Finding a crystal with a target bulk modulus among crystals that contain aluminium

The aim was to find, among 17 crystals that contain aluminium, a crystal whose bulk modulus is 196.3 GPa to within 6.0 GPa. Each candidate was calculated separately using PET-OMAD-S in UPET 0.3.1.

Listed here is the formation energy of each candidate, as obtained in earlier calculations.

| candidate | structure | formation energy (eV/atom) |
|---|---|---|
| Al3Ga3Sb2P4 | Cm | −0.34 |
| AlIn2As2N | Cm | −0.24 |
| Al2CuAg | P-6m2 | −0.10 |
| AlGa4In3Sb8 | Pm | −0.09 |
| Al3Ga2Sb4As | Cm | −0.16 |
| Sr3Hf3Al16 | C2/m | −0.16 |
| Al5W | P6_322 | −0.14 |
| Al6Se7 | P2_1/m | −0.65 |
| NbAlWC | P6_3mc | −0.32 |
| Al2Ga3BN6 | P3m1 | −0.84 |
| Sc8AlInN10 | P2/m | −1.76 |
| KNaAl2Ge2 | P4mm | −0.20 |
| AlTl5Bi6 | I4/mmm | 0.03 |
| Al3As2P | Imm2 | −0.47 |
| NbAl | Cmmm | −0.27 |
| Al6Ga4In2As3P9 | P1 | −0.41 |
| Nb3Al3N8 | R-3m | −1.07 |

Earlier results for crystals that contain aluminium show that those with a higher formation energy mostly have a lower bulk modulus, and this is used to guide the choice of candidates.

The calculation for NbAl, the first candidate, gives 143.7 GPa.

Too low, so Al6Se7 was next, as its formation energy of −0.65 eV/atom is lower. The result was 47.9 GPa.

Contrary to the expected trend, Al6Se7 took the result further from the target. The formation energy alone does not decide the outcome. Since the result is below the target, I chose a crystal with a lower formation energy, namely Sc8AlInN10 (−1.76 eV/atom), which gave 196.1 GPa.

With this result, the crystal sought has been found, after three runs.